## Biaxial strain in the (10-10) plane as a control on the density of Al3Ga2SbAs4 (R3m)

We search for the biaxial strain in the (10-10) plane that brings the density of Al3Ga2SbAs4 (R3m) to 4.137 g/cm³ within 0.010 g/cm³, using PBE in VASP 6.6.1. Runs are available at 0, +1.2, +2.4 and +3.6 % and at no other setting.

We start at +1.2 % and obtain 4.204 g/cm³. It is known that stretching a crystal usually lowers its density. As the present result is too high, the search continues with +3.6 % and finds 4.065 g/cm³. A straight line through the two latest points meets the target near +2.4 %. At +2.4 %, the closest available setting, we obtain 4.134 g/cm³. This is within the tolerance, so the search ends.

The next table gives each run from the description above in its original order.

| strain (%) | density (g/cm³) |
|---|---|
| 1.2 | 4.204 |
| 3.6 | 4.065 |
| 2.4 | 4.134 |